# Searching crystals of space group Pbam for a given volume per atom

The aim is to find, among 9 crystals of space group Pbam, one with a volume per atom of 18.1 Å³ (tolerance 0.3 Å³). Each candidate is calculated in turn with PBE+U in VASP. Candidates with their known mean atomic mass:

```
candidate	mean atomic mass (u)
Gd2Pt3Si2	136.6
CsVOF3	42.8
Y2Al2Co2O9	32.9
V2Ga2Bi2O9	53.6
GdWB4	64.1
V2Al2Bi2O9	47.9
EuFeC4	42.6
Gd2Pt3Ge2	149.3
V2In2Bi2O9	59.6
```

In crystals of space group Pbam, the mean atomic mass and volume per atom have mostly moved together in earlier results: a higher mean atomic mass, a larger volume per atom. That is used to pick the next candidate.

Starting with EuFeC4, the volume per atom comes out as 10.6 Å³.

Too low. Moving to a higher mean atomic mass, I ran Gd2Pt3Si2 (mean atomic mass 136.6 u) and got 18.3 Å³.

This crystal meets the target within the tolerance. Total: two runs.